The aim is to find the strain along [0001] under uniaxial stress at which B2O3 (P3_121) attains a volume per atom of 9.4 Å³, to within 0.1 Å³. Calculations with r2SCAN in VASP 6.6.1 provide the answer. We restrict the runs to -3, -1.5, 0, +1.5 and +3 %, and no intermediate settings are computed.

A first run at -3 % returns 8.9 Å³.
The current result is too low, and stretching a crystal usually gives it more volume. The next run therefore uses -1.5 % and yields 9.0 Å³.
From the last two runs, a linear estimate gives about +4.5 %. The nearest setting we can use is +3 %, which yields 9.4 Å³.
This is within the tolerance of the target value, so the search ends.